## Among crystals of four elements: a crystal with a specified maximum zone-centre phonon frequency without LO shift

Calculations with MACE-MPA-0 in MACE are run on one candidate at a time to find which of 12 crystals of four elements has a maximum zone-centre phonon frequency without LO shift of 770.0 cm⁻¹, within 30.0 cm⁻¹.

Earlier calculations give the following volume per atom for each candidate.

```
candidate    structure  volume per atom (Å³)
Al2BSb2As           Cm                  23.5
HfTi3Nb2N6        P3m1                  10.4
Lu3GeN3O2         Fmm2                  12.0
HfRuPb2O6         C2/m                  13.5
KLaMoO4           I4mm                  14.8
La2YAlO6         Fm-3m                  13.2
MnZn5Te4Se2         Cm                  28.0
MgZn2HgTe4       P-4m2                  32.7
HfNbPb2O6        Fm-3m                  14.1
RbMgBO3       P6_3/mmc                  12.0
BaCu2GeO4        P-3m1                  16.8
Hf2TiRuO8         C222                  13.2
```

The choice is guided by earlier results for crystals of four elements: where the volume per atom is larger, the maximum zone-centre phonon frequency without LO shift is mostly lower.

Starting with MnZn5Te4Se2, the calculated maximum zone-centre phonon frequency without LO shift is 207.7 cm⁻¹. Below target. Next is Lu3GeN3O2, whose volume per atom is smaller, at 12.0 Å³. It returns 889.6 cm⁻¹. The straight line through the two latest results meets the target at a volume per atom near 14.8 Å³. The next candidate, KLaMoO4 (14.8 Å³), returns 546.4 cm⁻¹. That is too low. The next candidate has a smaller volume per atom: La2YAlO6 (13.2 Å³), which gives 785.2 cm⁻¹. That matches the target of 770.0 cm⁻¹ within the tolerance, so this is the crystal looked for, found after four runs.